The question considered here is which of 13 crystals that contain zinc reaches a bulk modulus of 75.2 GPa to within 1.0 GPa. Calculations in LAMMPS with Stillinger-Weber address it, candidate by candidate. Earlier calculations provide the volume per atom for every candidate. These values are collected below.

| candidate | volume per atom (Å³) |
|---|---|
| Zn3TeSeS (Imm2) | 23.839 |
| Zn6TeS5 (Cm) | 21.423 |
| Zn2Cd2TeSe2S (R3m) | 25.754 |
| ZnCd2Te3 (P3m1) | 31.946 |
| Zn2CdHgS4 (P-42m) | 22.237 |
| Zn7Se2S5 (R3m) | 20.666 |
| Zn2Cd3Te3S2 (R3m) | 27.544 |
| Zn2TeS (R3m) | 24.275 |
| Zn4HgS5 (I-4m2) | 20.776 |
| Zn4Te3Se (P-43m) | 26.892 |
| Zn2Cd2HgS5 (Cm) | 22.766 |
| Zn3Hg2TeSe2S2 (Pm) | 24.577 |
| Zn4Cd8Te4Se5S3 (P1) | 27.098 |

In selecting candidates, use is made of the observation, based on earlier results for crystals that contain zinc, that a larger volume per atom is mostly associated with a lower bulk modulus.

As the first candidate, Zn7Se2S5 is calculated, yielding a bulk modulus of 83.3 GPa.

The result is above the target, which points to a crystal with a larger volume per atom. For Zn2Cd2HgS5, with a volume per atom of 22.766 Å³, the value obtained is 73.2 GPa.

Drawing a straight line through the two most recent results, the target corresponds to a volume per atom of roughly 22.350 Å³. Among the candidates left, Zn2CdHgS4, with 22.237 Å³, lies closest, and its calculation gives 75.7 GPa.

The deviation from the target lies within the tolerance. This crystal is accordingly the one sought, found after three runs.